For SrTiO3 (cubic perovskite), we searched for the pressure yielding a mean nearest-neighbour distance of 2.080 Å within 0.003 Å, with each run calculated at the PBEsol level in Quantum ESPRESSO. Runs can be carried out only at 0, 4, 8, 12 and 16 GPa, with no intermediate settings.

The search starts at 0 GPa with a result of 2.108 Å. It is known that pressure usually brings the atoms closer together. As the value reached so far is too high, the search moves to the side this points to, where 4 GPa gives 2.093 Å. The linear estimate based on the last two runs is about 7.5 GPa, and the closest setting that can be used, 8 GPa, gives 2.080 Å. The result lies close enough to 2.080 Å to fall within the tolerance, and no further runs are needed.